The question is which of 10 crystals of space group Cmcm has a heat capacity at 300 K of 18.75 J/(K·mol of atoms), within 0.30 J/(K·mol of atoms). The heat capacity at 300 K is calculated with PBEsol in VASP 6.6.1, one candidate at a time. Values of the mean nearest-neighbour distance from earlier calculations are available for all candidates and are given in the table.

```
candidate	mean nearest-neighbour distance (Å)
K2CuP	2.7624
VInO4	1.7801
HfPt	2.7176
InCl	2.8283
YSi	2.7035
InI	3.2061
AlMoB	2.1494
VAlB	2.0848
InBr	2.9885
BaSn	3.2706
```

Among crystals of space group Cmcm, a larger mean nearest-neighbour distance has in earlier results mostly gone with a higher heat capacity at 300 K, which served as a guide in choosing the next candidate.

For InBr, the first crystal calculated, the heat capacity at 300 K is 26.64 J/(K·mol of atoms).

This is too high, so a crystal with a smaller mean nearest-neighbour distance is taken next: VAlB, with a mean nearest-neighbour distance of 2.0848 Å. It gives 18.87 J/(K·mol of atoms).

This crystal is therefore the one that was sought, and the search ended there.